### Exercise: setting the entropy at 298 K of Mg2Ge (antifluorite) by changing the share of Ge replaced by Sn

Here the task is to tune the share of Ge replaced by Sn until the entropy at 298 K of Mg2Ge (antifluorite) is 32.08 J/(K·mol of atoms), within 0.20 J/(K·mol of atoms). The runs are done with PBEsol in VASP. The settings you can choose from are 0, 25, 50, 75 and 100 %, and nothing in between can be run.

Starting at 25 %, we obtain 30.98 J/(K·mol of atoms). The value lies below the target, and one run alone does not show the direction. So we also calculate at 50 % and get 32.18 J/(K·mol of atoms). The result is within the tolerance, and the search is finished after two runs.